The question was what strain along [110] under uniaxial stress brings the band gap of SnO2 (rutile) to 0.441 eV, give or take 0.005 eV. I searched for the answer with rVV10 in VASP 6.6.1. I can't choose the setting freely. The runs can be done at -0.8, 0, +0.8 and +1.6 % and at no other values.

At 0 %, the first result was 0.403 eV.

Since the value was too low and one run says nothing about the direction, I checked +1.6 % too and found 0.331 eV.

A straight line through the last two runs reaches the target at about -0.84 %. The nearest setting I could use was -0.8 %, and it gave 0.441 eV.

Close enough to the target, so I stopped here.